Crystals that contain indium: search for a set elastic constant C44

Which of 10 crystals that contain indium had an elastic constant C44 of 104 GPa, to within 3 GPa, was determined by calculating one candidate at a time with PET-OMAD-S in UPET.

Earlier calculations had already given the mean nearest-neighbour distance of every candidate. These values were as follows.

```
candidate    structure  mean nearest-neighbour distance (Å)
InAg2IN2         I-4m2                                 2.33
Al3InSb2As2      P-4m2                                 2.57
HfIn3N4          Pm-3m                                 2.32
Sc3AlInN5          R3m                                 2.20
Al2InSbP2        I-4m2                                 2.47
Al2InAsP2        I-4m2                                 2.42
In3SbP2          I-4m2                                 2.61
GaIn2S3          P-3m1                                 2.72
YIn2BN4         I4/mmm                                 1.87
Al4InSb5           R3m                                 2.68
```

Among crystals that contain indium, a larger mean nearest-neighbour distance had mostly gone with a lower elastic constant C44 in earlier results, and the candidates were chosen accordingly.

The first candidate was GaIn2S3, with an elastic constant C44 of 24 GPa. The value lay below the target. Sc3AlInN5, with a smaller mean nearest-neighbour distance of 2.20 Å, was calculated next and gave 102 GPa. With this result, the crystal that had been sought was found after two runs.